Search over biaxial strain in the (010) plane for a target mean nearest-neighbour distance of AlNi2As (Pmc2_1)

Target: a mean nearest-neighbour distance of 2.3496 Å (tolerance 0.0007 Å) for AlNi2As (Pmc2_1), to be reached by adjusting the biaxial strain in the (010) plane. Method PBE, code VASP 6.6.1. The available settings are -3, -2, -1 and 0 %, and runs at any other setting are not possible.

The first run, at 0 %, gives 2.3648 Å.

Value too high. The correction follows from the fact that stretching a crystal usually moves its atoms apart, so -1 % is run next and gives 2.3593 Å.

From the last two runs, a linear estimate gives roughly -2.8 %. The closest setting that can be used is -3 %. It yields 2.3499 Å.

This matches the target within tolerance. Three runs in total.